Search among crystals that contain molybdenum for a specified Sommerfeld coefficient

Which of 11 crystals that contain molybdenum has a Sommerfeld coefficient of 0.96 mJ/(K²·mol of atoms), to within 0.05 mJ/(K²·mol of atoms)? Candidates are calculated one after another with PBEsol+DMFT in w2dynamics. Relaxation of the crystal structures had been carried out beforehand with r2SCAN. DMFT describes the paramagnet at 600 K.

Previous calculations give the following values of the maximum instantaneous d-shell moment for the candidates.

```
candidate  structure  max. instantaneous moment of a d shell (μB)
HfMoSi          Ima2                                        1.762
W3MoN4         P-6m2                                        1.712
VMo2          I4/mmm                                        1.814
NbMoAs4         P2/c                                        1.755
NbMoN         P4/nmm                                        1.725
AlIrWMo         Pmmm                                        1.708
Mo3N          P6_322                                        1.775
NbMo            Cmmm                                        1.760
TiTaIrMo       F-43m                                        1.667
WMoN2          P-6m2                                        1.715
V3Mo2           R-3m                                        1.862
```

Among crystals that contain molybdenum, earlier results indicate that a larger maximum instantaneous d-shell moment mostly goes with a larger Sommerfeld coefficient. The choice of candidates follows this trend.

The first candidate is NbMoAs4, whose Sommerfeld coefficient comes out as 1.39 mJ/(K²·mol of atoms). That is too high, so the next candidate has a smaller maximum instantaneous d-shell moment: AlIrWMo, at 1.708 μB. It gives 1.23 mJ/(K²·mol of atoms). With the value too high, TiTaIrMo is chosen next for its smaller maximum instantaneous d-shell moment of 1.667 μB. The calculation returns 0.63 mJ/(K²·mol of atoms). The search ends here without a match. Judging by the results obtained so far and by the rule that guided the search, the crystal sought should have a maximum instantaneous d-shell moment between 1.667 μB and 1.708 μB, yet none of the candidates not yet computed falls within that interval. The closest value found was that of AlIrWMo, at 1.23 mJ/(K²·mol of atoms).